# Target density of Mg5Zn2O7 (R-3m): search over the strain along [11-20] under uniaxial stress

We search for the strain along [11-20] under uniaxial stress that gives Mg5Zn2O7 (R-3m) a density of 4.510 g/cm³ within 0.008 g/cm³. The density is calculated with PBEsol in VASP. Only the settings 0, +1.5, +3 and +4.5 % are available for calculation.

At 0 %, the first run yields 4.571 g/cm³.

The last result was too high. The relevant physical fact is that stretching a crystal usually lowers its density. Accordingly, +3 % was chosen next. This run gave 4.496 g/cm³.

The runs at 0 % and +3 % lie on either side of the target. The next run, at +1.5 %, gives 4.534 g/cm³.

The search ends without a setting that meets the tolerance. The two neighbouring settings +1.5 % and +3 % bracket the target of 4.510 g/cm³. Their results both lie outside the tolerance. The closest result is 4.496 g/cm³, obtained with +3 %. Interpolating linearly between them gives about +2.4 %.

All runs described above are collected in the following table in chronological order.

| strain (%) | density (g/cm³) |
|---|---|
| 0 | 4.571 |
| 3 | 4.496 |
| 1.5 | 4.534 |